The task is to find, among 11 crystals that contain sulfur, a crystal whose formation energy is -0.400 eV/atom to within 0.060 eV/atom. The formation energy is computed with PBEsol in SIESTA, one crystal after another.

The following table gives the known mean atomic mass of each candidate.

```
candidate,mean atomic mass (u)
Mg5TeS4 (I-4m2),37.74
SbAsTe2S (Cm),96.79
MgPbS2 (P3m1),73.91
Cu4TeSeS2 (R3m),65.61
Sn2SN2 (P6_3/mmc),59.50
Na2LiSc3S6 (P2/m),31.68
BiPS4 (I-4),61.37
MnHgSeS (R3m),91.64
Ti3MnS6 (R-3),39.09
ScGaAg2S4 (I-42m),57.33
Hg4Se3S (P-43m),133.92
```

In earlier work on crystals that contain sulfur, crystals with a higher mean atomic mass mostly had a higher formation energy. We rely on this trend, within crystals that contain sulfur, to pick the next candidate. The first calculation, for Na2LiSc3S6, gives -1.784 eV/atom. As the value falls short of the target, the next candidate is chosen with a higher mean atomic mass. This is SbAsTe2S (96.79 u), which yields 0.029 eV/atom. From the last two results, a linear estimate gives a mean atomic mass of about 81.38 u. Among the crystals not yet calculated, MgPbS2 is closest with 73.91 u. Its result is -0.858 eV/atom. The linear estimate through the last two points is a mean atomic mass of about 85.72 u. We calculate MnHgSeS, whose mean atomic mass of 91.64 u is closest, and get -0.386 eV/atom. That makes it the crystal we set out to find.